Calculations with GPAW, using PBEsol, are employed to determine the thickness of a film with (100) faces at which the mean nearest-neighbour distance of MnAlGe (P4/nmm) equals 2.4869 Å to within 0.0009 Å. Calculations are, however, available only at 3.8, 5.8, 7.7 and 9.6 Å, so the answer must be drawn from these settings alone.

We begin at 3.8 Å, which gives 2.4949 Å.

At the extreme setting tried first, the value came out too high. This leaves only the settings on one side of it, and of these 5.8 Å is the next to be tried, yielding 2.4866 Å.

With the target met to within the tolerance, nothing further is required.